Setting strain along [11-20] under uniaxial stress so that Al2Ga4As3P3 (P3m1) has the wanted uniaxial stress

r2SCAN calculations in VASP are used to find the strain along [11-20] under uniaxial stress at which Al2Ga4As3P3 (P3m1) has a uniaxial stress of -1.1 GPa, to within 0.1 GPa. Calculations can be done at -1, -0.5, +0.5 and +1 % only.

Initial setting -0.5 % gives -0.7 GPa.

Current value: too high. It is known that more stretching needs more tensile stress. This points to -1 % as the next setting, and it gives -1.4 GPa.

Neither -1 % nor -0.5 % gives a result within the tolerance, although the target of -1.1 GPa lies between them and no setting lies between the two. The nearer result comes from -1 %: -1.4 GPa. Interpolating linearly gives roughly -0.79 % for the setting that would hit the target.